For CoNiPd (P3m1), the biaxial strain in the (11-20) plane was sought at which the in-plane stress equals −6.13 GPa to within 0.80 GPa, using LAMMPS with EAM. Runs can be carried out at -3, -1.5, +1.5 and +3 % and at no other settings.

Starting at −3 % gave −8.15 GPa.

As the result is too low and more stretching needs more tensile stress, the search was moved accordingly. With +1.5 %, 3.84 GPa was obtained.

As the results at −3 % and +1.5 % fall on either side of the target, −1.5 % was calculated next and gave −4.04 GPa.

Neither −3 % nor −1.5 % gives a result within the tolerance of the target, although −6.13 GPa lies between the two. No further settings are available between them. The best result is −8.15 GPa, obtained with −3 %, and the target corresponds to about −2.3 % on a straight line between the two results.

For reference, the runs described above are tabulated below in order of execution.

\begin{tabular}{lr}
\hline
strain (\%) & in-plane stress (GPa) \\
\hline
-3 & -8.15 \\
1.5 & 3.84 \\
-1.5 & -4.04 \\
\hline
\end{tabular}